For ZnCdSe2 (P3m1), the biaxial strain in the (0001) plane is sought at which the volume per atom equals 24.8 Å³ within 0.1 Å³. The search uses PET-OMat-S+D3(BJ) as implemented in UPET. Runs may be carried out at -3.6, -2.4, -1.2 and 0 %, and at no other settings.

The search begins at 0 %, where the value is 25.6 Å³. The value so far is too high. Since stretching a crystal usually gives it more volume, the next setting lies on the side this indicates, and -2.4 % gives 24.8 Å³. This falls within tolerance, so the search is complete after two runs.